**Shear modulus of Ta (bcc) as a function of share of Ta replaced by W**

This section determines the share of Ta replaced by W for which the shear modulus of Ta (bcc) is 105.14 GPa within 5.00 GPa. All runs use EAM in LAMMPS. Runs are available at 0, 25, 50, 75 and 100 % and at no intermediate or further settings.

A first run at 25 % results in 82.61 GPa.
The value is below the target, and the direction of change is not yet known, so a second run is done at 0 %, giving 68.18 GPa.
A straight line through the last two runs reaches the target at about 64 %. The nearest available setting is 75 %, which gives 130.24 GPa.
Drawing a straight line through the last two points puts the target near 45 %. The run at 50 %, the nearest available setting, gives 103.15 GPa.
The target is reached at 50 %, where the value is 103.15 GPa.

The following table gives every run described above, in the order performed.

```
share replaced (%),shear modulus (GPa)
25,82.61
0,68.18
75,130.24
50,103.15
```